Which of 10 crystals that contain oxygen has an effective electron mass of 0.254 mₑ, within 0.020 mₑ? Calculations in VASP with PBEsol answer this, one candidate after another.

The following table lists the band gap of the candidates. Each value is taken from earlier calculations.

\begin{tabular}{lr}
\hline
candidate & band gap (eV) \\
\hline
Na2Zn2O3 (P4\_32\_12) & 1.257 \\
Ge2SnO6 (C2/c) & 2.236 \\
BaZrHfSnO6 (Fmm2) & 2.969 \\
Lu2MgHfO6 (R3) & 4.500 \\
ZrTiGe2O6 (I4mm) & 1.479 \\
Al3GaCu4O8 (C2/m) & 1.690 \\
SiGeSn2O8 (Imm2) & 1.642 \\
Ba2SrCaZr4O12 (I4/mmm) & 3.189 \\
YScAl2O6 (Imm2) & 3.832 \\
AlGa7C2O8 (P1) & 2.867 \\
\hline
\end{tabular}

Earlier results for crystals that contain oxygen show a pattern. Those with a larger band gap mostly have a larger effective electron mass. This guides our choice among them.

1. The first crystal tried is BaZrHfSnO6. The result is 0.787 mₑ.
2. This is above the target. A smaller band gap should help. Na2Zn2O3 has a band gap of 1.257 eV, and its result is 0.244 mₑ.

The result lies within the tolerance. So this is the crystal sought.